## Setting the strain normal to the plane of AlNi (CsCl type) by biaxial strain in the (001) plane

At what biaxial strain in the (001) plane does the strain normal to the plane of AlNi (CsCl type) reach 2.241 %, within 0.200 %? We answer this with PBEsol calculations in VASP. Only -1.5, -0.75, +0.75 and +1.5 % can be used as settings for the runs.

At -0.75 % the result is 1.198 %. At this stage the value is too low. Given that a crystal that is stretched in a plane usually gets thinner across it, the next setting is -1.5 %, at 2.366 %. That meets the tolerance, and the search finishes after two runs.